# Selecting from crystals that contain magnesium by formation energy

Using LDA in GPAW, the formation energy is calculated for candidates from 15 crystals that contain magnesium in turn until one lies within 0.100 eV/atom of −2.119 eV/atom.

For each candidate, the mean atomic mass is available in advance:

| candidate | mean atomic mass (u) |
|---|---|
| MgHgS2 (P3m1) | 72.25 |
| MgHgTe2 (R3m) | 120.02 |
| MgSiO3 (C2/c) | 20.08 |
| MgSiAs2 (I-42d) | 50.56 |
| MgSiN2 (P3m1) | 20.10 |
| MgZn2Se3 (Imm2) | 65.33 |
| LiMg2Sn (Cm) | 43.56 |
| MgZnSe2 (P6_3mc) | 61.91 |
| Mg3Zn5O8 (Amm2) | 32.99 |
| Mg2Zn3CdO6 (Cm) | 37.76 |
| MgZn2S3 (Cm) | 41.87 |
| MgSnSeS (R3m) | 63.51 |
| MgHgSe2 (R3m) | 95.71 |
| MgSc4ZnO8 (F-43m) | 28.39 |
| Mg6Te3SeS2 (Cm) | 55.98 |

Earlier results for crystals that contain magnesium show that those with a higher mean atomic mass mostly have a higher formation energy. This guides the choice of the next candidate. Starting with MgSiO3, the result is −3.110 eV/atom. Since the value is below the target, a crystal with a higher mean atomic mass is chosen next. This is MgSiAs2 (50.56 u), which gives −0.303 eV/atom. Fitting a straight line to the last two points gives a target mean atomic mass near 30.84 u. Mg3Zn5O8, with 32.99 u, is the nearest candidate left and gives −2.152 eV/atom. This crystal meets the target, which ends the search.